# Screening crystals that contain gallium for a target Debye temperature

Which of 13 crystals that contain gallium has a Debye temperature of 643.32 K, within 20.00 K? The Debye temperature is calculated for one candidate at a time with PET-OMat-S in UPET.

The mean atomic mass of each candidate is already known and is listed below.

| candidate | structure | mean atomic mass (u) |
|---|---|---|
| Ti2GaFe3 | P6_3/mmc | 55 |
| CaGa2 | cubic Laves | 60 |
| Al2GaBN4 | I-4 | 24 |
| AlGa5Bi6 | Cm | 136 |
| Ba4Y2ScGaSe10 | Cm | 91 |
| GaInAg2Te4 | Ama2 | 114 |
| Sc3Al3GaIn4BN12 | P3 | 38 |
| Sc3GaInN5 | Cm | 39 |
| AgGaS2 | I-42d | 60 |
| Sc2Ga2InN5 | R-3m | 41 |
| BaGa2Te4 | Cccm | 112 |
| AlGa2Sb2P | P3m1 | 73 |
| AlGaIn4P6 | Pm | 62 |

In earlier results for crystals that contain gallium, the mean atomic mass and the Debye temperature mostly move in opposite directions, so that a higher mean atomic mass tends to accompany a lower Debye temperature. This informs the choice of candidate.

1. The search starts with BaGa2Te4, and the result is 146.37 K.
2. The result is too low, so a crystal with a lower mean atomic mass is taken next: Sc3GaInN5, with a mean atomic mass of 39 u. It gives 644.13 K.

Since the value is sufficiently close to the target of 643.32 K, this is the crystal that was being looked for. The search required two runs.